This search goes through 13 films that contain selenium to find one with a surface energy of 0.39 J/m² within 0.01 J/m². The calculations use PBEsol in VASP 6.6.1, one crystal at a time.

For each candidate, the mean nearest-neighbour distance is already known from previous calculations. The values are:

| candidate | crystal structure | film | mean nearest-neighbour distance (Å) |
|---|---|---|---|
| SrMgSe2(110) | P4/mmm | 14.8 Å | 2.8157 |
| Te2Se(100) | C2 | 10.8 Å | 2.6509 |
| Cd5HgTe3Se3(010) | Cm | 6.7 Å | 2.6466 |
| Cd2TeSe(11-20) | R3m | 4.5 Å | 2.6192 |
| Pb3TeSe2(010) | P2_1/m | 6.6 Å | 2.8144 |
| Cd3Se2S(10-10) | P-3m1 | 3.4 Å | 2.5196 |
| Mg3Se2S(100) | I-4m2 | 8.3 Å | 2.4612 |
| NiCuTeSe(11-20) | R3m | 5.5 Å | 2.4108 |
| Pb4Se3S(110) | P4/mmm | 6.0 Å | 2.7481 |
| CrCdSe2(11-20) | R3m | 8.3 Å | 2.4938 |
| TeSe(100) | C2 | 16.7 Å | 2.5997 |
| CdSe(11-20) | wurtzite | 6.4 Å | 2.5892 |
| LiInSe2(010) | Pna2_1 | 4.2 Å | 2.4816 |

The choice of candidates is guided by earlier results for films that contain selenium, in which a larger mean nearest-neighbour distance mostly came with a lower surface energy.

The search begins with Te2Se(100). Its calculated surface energy is 0.22 J/m². Since the value is too low, the next candidate is Cd3Se2S(10-10), with a smaller mean nearest-neighbour distance of 2.5196 Å. Its result is 0.40 J/m². This crystal therefore meets the requirement, which completes the search.